# Finding the biaxial strain in the (11-20) plane that gives CoO (R-3m) a chosen strain normal to the plane

For CoO (R-3m), the task is to find the biaxial strain in the (11-20) plane at which the strain normal to the plane equals −1.0 % to within 0.2 %. The runs below are PBEsol calculations done in Quantum ESPRESSO. You may choose only among -2, -1, +1 and +2 %, since no other settings can be run.

The first run, at −2 %, gives 2.5 %. To correct a value that is too high, we use the fact that a crystal that is stretched in a plane usually gets thinner across it. This leads to −1 %, and the run gives 1.2 %.

A straight line through the last two runs reaches the target at about +0.7 %. The nearest available setting is +1 %, which gives −1.0 %. This meets the tolerance, and the search finishes.